I look among 13 crystals of three elements for one with a maximum zone-centre phonon frequency without LO shift of 1122 cm⁻¹, to within 30 cm⁻¹. Each candidate is calculated in turn with GFN1-xTB in tblite 0.8.0. I collect the mean nearest-neighbour distance of each candidate from earlier calculations in the table below.

```
candidate         mean nearest-neighbour distance (Å)
Si5Ge2Pb (R3m)                                  2.459
NaAg4I5 (C2/m)                                  3.021
LiHgC12 (P6/mmm)                                1.668
Al5As2P3 (C2)                                   2.388
Al5As3P2 (Imm2)                                 2.384
Al6As5N (P3m1)                                  2.299
Ga6As5N (P3m1)                                  2.378
In3AsP2 (P-4m2)                                 2.591
Ti5CN4 (C2/m)                                   2.076
B3As2P (Imm2)                                   2.004
GaB4N5 (R3m)                                    1.584
Ti3MoC4 (I4/mmm)                                2.130
SiGeSn2 (Pmm2)                                  2.540
```

Among crystals of three elements, a larger mean nearest-neighbour distance has mostly gone with a lower maximum zone-centre phonon frequency without LO shift in earlier results, so I let the mean nearest-neighbour distance guide my choice.

For B3As2P, the first candidate, the maximum zone-centre phonon frequency without LO shift is 737 cm⁻¹. Since the value is too low, I pick GaB4N5, whose mean nearest-neighbour distance is smaller at 1.584 Å. Result: 1137 cm⁻¹. This is the crystal sought. Search finished after two runs.